# Finding the pressure that gives Sc3InB (Pm-3m) a desired density

For Sc3InB (Pm-3m), the pressure is sought at which its density comes to 4.36 g/cm³, within 0.03 g/cm³, by means of LAK calculations performed with VASP 6.6.1. Calculations are available only at 0, 3, 6 and 12 GPa, so the answer can be given only in terms of these settings.

A first calculation at 0 GPa gives a value of 4.08 g/cm³.

The present value is too low. Given that pressure raises the density, the appropriate step is towards 3 GPa, and the run at that setting returned 4.22 g/cm³.

The last two runs, joined by a straight line, suggest that the target lies at about 6.0 GPa. The next run therefore uses 6 GPa, the nearest setting available, and gives 4.36 g/cm³.

The result is thus within the tolerance, which concludes the search after three runs.